## Finding the pressure that gives AlCuAg (P3m1) a chosen volume per atom

The pressure is varied for AlCuAg (P3m1). The aim is a volume per atom of 14.02 Å³, with a tolerance of 0.05 Å³. UPET computes each run with PET-OMat-S. The available settings are 0, 3, 6 and 9 GPa. No others can be used.

First run: at 0 GPa, the value is 15.13 Å³. The value so far is too high. We know that pressure lowers the volume per atom. The next setting is therefore 3 GPa. It gives 14.74 Å³. From the last two runs, a straight line gives about 8.5 GPa. We take 9 GPa, the nearest setting. It returns 14.05 Å³. This is within the tolerance. The search ends.